Our question is simple to state: what biaxial strain in the (0001) plane brings the electronic permittivity of SrCa2As2 (P-3m1) to 7.43, to within 0.01? Calculations with PBEsol in the unnamed plane-wave code will tell us. Runs are available at -2.4, -1.2, 0, +1.2 and +2.4 % and at no other settings.

A first calculation at 0 % yields 7.48. We are above the target, so we need a second point to see the trend. At +1.2 % we get 7.57. The straight line through our last two points crosses the target near -0.7 %. Running at -1.2 %, the closest setting, gives 7.43. This lies within the tolerance, so we are done.